Calculations with HSE06@PBE, run in GPAW, can tell us at which biaxial strain in the (001) plane the band gap of NaCl (rock salt) comes to 6.43 eV, within a tolerance of 0.01 eV. The crystal structures used here had been relaxed beforehand with a different method, PBE. It helps to keep in mind that the calculations cover just -2.4, -1.2, 0, +1.2 and +2.4 %, and nothing beyond these settings.

The search opens at 0 %, with a result of 6.30 eV. The value is below the target, but from one run we cannot yet tell which way the setting should change. A second run at -1.2 % gives 6.36 eV. Following a straight line through the latest two runs leads to roughly -2.6 %. At -2.4 %, the closest setting, the value is 6.43 eV. The value now falls within the accepted range around the target, so the search is complete after three runs.